Screening crystals with the spinel structure for a chosen mean nearest-neighbour distance

Among 13 crystals with the spinel structure, one with a mean nearest-neighbour distance of 1.856 Å is sought. The tolerance is 0.030 Å. Candidates are calculated one after another with PET-OMAD-S in UPET. The following table gives the mean atomic mass of each candidate, known beforehand.

```
candidate  mean atomic mass (u)
Al2CdSe4                   68.9
Mg2TiO4                    22.9
Mg2GeO4                    26.5
CaCo2S4                    40.9
MgGa2O4                    32.5
Lu2MgS4                    71.8
In2HgS4                    79.8
CaCo2Se4                   67.7
Y2CdS4                     59.8
CaY2Se4                    76.3
CuRh2Se4                   83.6
ZnGa2O4                    38.4
ZrSi2N4                    29.1
```

For crystals with the spinel structure, earlier results link mean atomic mass and mean nearest-neighbour distance. A higher value of one mostly comes with a higher value of the other. The choice of candidates follows this.

The first candidate is In2HgS4. Its mean nearest-neighbour distance comes out as 2.561 Å.

The result is too high. So the search turns to a lower mean atomic mass. The choice is MgGa2O4, at 32.5 u. Its result is 1.982 Å.

This result is too high. A crystal with a lower mean atomic mass is therefore next. This is Mg2GeO4, with a mean atomic mass of 26.5 u. It gives 1.869 Å.

This is within the tolerance. This crystal is the one sought.